Search for the strain along [0001] under uniaxial stress that sets the transverse strain of SiC (wurtzite)

This section searches for the strain along [0001] under uniaxial stress that gives SiC (wurtzite) a transverse strain of 0.255 %, with a tolerance of 0.020 %. All runs use PET-MAD-S 1.6, as implemented in UPET 0.3.1. Calculations are available only at -2.4, -1.2, +1.2 and +2.4 %.

A first calculation at +2.4 % gives -0.217 %. Given that a crystal that is stretched in one direction usually shrinks across it and that the present value is too low, the next run uses -1.2 %. Its result is 0.122 %. The last two runs, joined by a straight line, point to about -2.6 %. At -2.4 %, the nearest available setting, the result is 0.252 %. The target value 0.255 % is reached within the tolerance, which ends the search.